# MgZn3O4 (Cm): volume per atom as a function of biaxial strain in the (100) plane

This entry seeks the biaxial strain in the (100) plane at which MgZn3O4 (Cm) has a volume per atom of 12.485 Å³. A deviation of 0.030 Å³ is accepted. The runs use MACE-MPA-0 in MACE. The permitted settings are -2.4, -1.2, 0, +1.2 and +2.4 %. Runs at other settings are not possible.

Starting at 0 % gives a value of 12.337 Å³.
The result up to now is too low. The relevant fact is that stretching a crystal usually gives it more volume. This points toward +1.2 %. At +1.2 % the value is 12.486 Å³.
This is close enough to the target. No further runs are needed.